Change in volume per atom of ZnO (zinc blende) as a function of pressure

At which pressure does the change in volume per atom of ZnO (zinc blende) reach -6.700 %, within 0.200 %? r2SCAN calculations in VASP are used to find out. The accessible settings are limited to 3, 6, 9 and 12 GPa.

Starting from 9 GPa gives -5.193 %.

With the value too high and only one point so far, the next calculation is placed at 12 GPa, which yields -6.632 %.

This is within the tolerance, so the search ends after two runs.